**Selection by formation energy within a set of crystals that contain strontium**

Among 11 crystals that contain strontium, which one has a formation energy of -3.23 eV/atom? The tolerance is 0.10 eV/atom. Candidates are calculated one after another with PBE in CP2K. The following table gives the mean atomic mass of all candidates. These values were available before the search.

| candidate | structure | mean atomic mass (u) |
|---|---|---|
| SrZn2N2 | P-3m1 | 49.3 |
| Sr3Hf2SnO9 | P4/mmm | 58.8 |
| SrZrO3 | R3m | 45.4 |
| SrCd4PbO6 | Cmmm | 70.0 |
| Sr2HfNbO6 | P4/mmm | 54.3 |
| SrHfP6 | Cm | 56.5 |
| SrV2 | P4_332 | 63.2 |
| SrCaZr2O6 | Cmmm | 40.6 |
| SrHg2Si2 | I4/mmm | 109.0 |
| BaSrZrSnO6 | I-4 | 53.1 |
| Sr2Cd5Pt5 | P-6m2 | 142.7 |

The choice of candidates follows a trend seen in earlier results for crystals that contain strontium. In these, a higher mean atomic mass usually comes with a higher formation energy.

First, SrZn2N2 is calculated. The result is -0.29 eV/atom. The target is lower than this result. A candidate with a lower mean atomic mass is therefore chosen. SrCaZr2O6, at 40.6 u, gives -3.25 eV/atom. The tolerance is met by this crystal. The search took two runs in total.